Our task is to find, among 10 crystals that contain lanthanum, a crystal whose density of states near the Fermi level equals 0.73 states/eV per atom within 0.02 states/eV per atom. Calculations with PBE in CP2K 2026.2 are carried out for one candidate at a time. The geometries were not optimized anew: they had been relaxed beforehand with r2SCAN.

Each candidate's mean atomic mass is known already, and the table below lists it.

| candidate | structure | mean atomic mass (u) |
|---|---|---|
| LaGe2 | I4/mmm | 94.7 |
| LaGa2Pd2 | I4/mmm | 98.2 |
| LaC2 | I4/mmm | 54.3 |
| LaPd2As2 | I4/mmm | 100.3 |
| La2SnPbO6 | P4/mmm | 70.0 |
| LaAg2 | Imma | 118.2 |
| LaZn2 | Imma | 89.9 |
| LaSi2 | I4/mmm | 65.0 |
| LaPd2Ge2 | I4/mmm | 99.4 |
| LaY | P3m1 | 113.9 |

The choice is guided by a tendency seen in earlier results for crystals that contain lanthanum: a higher mean atomic mass mostly goes with a higher density of states near the Fermi level. Starting with La2SnPbO6, we obtain 0.29 states/eV per atom. As the result is too low, we proceed to LaGa2Pd2, whose mean atomic mass of 98.2 u is higher. The calculation gives 0.78 states/eV per atom. From a linear estimate based on the last two results, the target should lie at a mean atomic mass of about 95.3 u. The nearest candidate left is LaGe2 (94.7 u), which gives 0.44 states/eV per atom. The closest result of the search was 0.78 states/eV per atom, obtained for LaGa2Pd2. It does not complete the exercise, however. The rule applied throughout, combined with the results so far, confines the wanted mean atomic mass to the interval from 94.7 u to 98.2 u, and no untried candidate has a value there. After three runs, the search is ended without a crystal being found.